## Locating a prescribed formation energy among crystals of space group P1

Among 13 crystals of space group P1, a crystal is sought whose formation energy lies within 0.100 eV/atom of −1.544 eV/atom. The formation energy is obtained candidate by candidate from PBEsol calculations in VASP. The volume per atom of each candidate is known from earlier calculations and is listed below.

| candidate | volume per atom (Å³) |
|---|---|
| GeSnSe3S | 27.88 |
| HfSnSe3S | 22.15 |
| In10Sb3As6P | 29.78 |
| AlBP2 | 15.78 |
| Li6Sb2SeS5 | 19.96 |
| Sn5Pb3Te4Se2S2 | 28.82 |
| La8Se7SO4 | 23.55 |
| TaNbN | 13.15 |
| Na3LiB4O8 | 12.24 |
| AlGa7C2O8 | 13.51 |
| GePbBi2Te5 | 32.99 |
| K3Ba2NaSn2O8 | 16.99 |
| LuScSiGeO7 | 12.44 |

Within crystals of space group P1, earlier results suggest that the formation energy is mostly higher where the volume per atom is larger. The candidates are chosen with this in mind. The search started from Sn5Pb3Te4Se2S2, for which the calculated formation energy is −0.388 eV/atom. Because the result is too high, a candidate with a smaller volume per atom followed, namely Li6Sb2SeS5 with 19.96 Å³. The calculated value is −0.924 eV/atom. Since the value exceeds the target, the next candidate was chosen with a smaller volume per atom. This is AlBP2, at 15.78 Å³, and the result was −0.239 eV/atom. Against expectation, the value for AlBP2 lies further from the target, so the volume per atom cannot account for everything. The search is continued nonetheless. Since the value exceeds the target, the next candidate was chosen with a smaller volume per atom. This is Na3LiB4O8, at 12.24 Å³, and the result was −2.306 eV/atom. The last two results, taken on a straight line, point to a volume per atom of approximately 13.55 Å³. This is best matched among the remaining crystals by AlGa7C2O8, with 13.51 Å³. The result was −1.519 eV/atom. This crystal meets the requirement, and the search is accordingly closed.